I wanted to find the pressure at which SiGePb2C4 (P3m1) has a lattice parameter c of 11.2059 Å, give or take 0.0200 Å, and used PBE in VASP 6.6.1 to get there. The only settings I can do runs at are 0, 5, 10 and 15 GPa.

I started at 10 GPa and got 11.2846 Å.

The current value is too high. I went to 15 GPa because pressure usually shortens the lattice parameters, and that run returned 11.1955 Å.

That falls inside the tolerance, and the search took two runs in total.

For exactly 11.2059 Å, interpolation between the runs gives about 14.42 GPa.